Adjusting the elastic constant C12 of Ge (diamond) by varying the pressure

At which pressure does the elastic constant C12 of Ge (diamond) reach 57 GPa, within 1 GPa? This is answered by calculations with PBEsol in VASP. The possible settings for a run are limited to 0, 1.5, 3, 4.5 and 6 GPa, so the answer has to be found among these values.

The first run, at 0 GPa, gives 44 GPa. At the outer end of the range, the first run fell short of the target. This leaves one direction open, and the protocol continues with 3 GPa. The value obtained there is 57 GPa. That is within the tolerance, and no further run is needed.